## Target density among crystals of space group R-3m that contain carbon

Search over 10 crystals of space group R-3m that contain carbon for a density of 9.1 g/cm³ within 0.3 g/cm³. Method: PBEsol in VASP, one candidate per run. The table gives the known mean atomic mass for every candidate.

| candidate | mean atomic mass (u) |
|---|---|
| Hf4CN3 | 96.0 |
| TaVCN | 64.5 |
| CaAs2C | 50.5 |
| TiNbC2 | 41.2 |
| Ta2AlC | 100.2 |
| K2MgC2O6 | 20.2 |
| Zr4C3N | 51.9 |
| Zr2Ta3C5 | 78.5 |
| Zr4CN3 | 52.4 |
| Ti4CN3 | 30.7 |

Guide: for crystals of space group R-3m that contain carbon, earlier results show a higher density mostly where the mean atomic mass is higher. First: TaVCN, giving 10.9 g/cm³. Too high, hence Zr4C3N, with mean atomic mass 51.9 u, which is lower. It gives 6.9 g/cm³. A linear estimate places the target near a mean atomic mass of 58.8 u. Of the remaining candidates, Zr4CN3 (52.4 u) is closest and yields 7.2 g/cm³. The search closes without a find. Between 52.4 u and 64.5 u, where the results and the guiding rule put the mean atomic mass of the wanted crystal, there is no untried candidate. Of all results, the one for TaVCN came closest, at 10.9 g/cm³.